At which pressure does CuAg2Sn (Pmn2_1) reach a volume per atom of 17.120 Å³, within 0.080 Å³? We answer that by running CHGNet 0.3.0 calculations in the chgnet package. The runs are limited to 0, 4, 8 and 12 GPa, with nothing in between.

The first run, at 0 GPa, gives 17.753 Å³.

We know that pressure lowers the volume per atom. With the current value too high, the sensible next step is 4 GPa, and that gives 17.102 Å³. That's within the tolerance of the target, so we can stop here.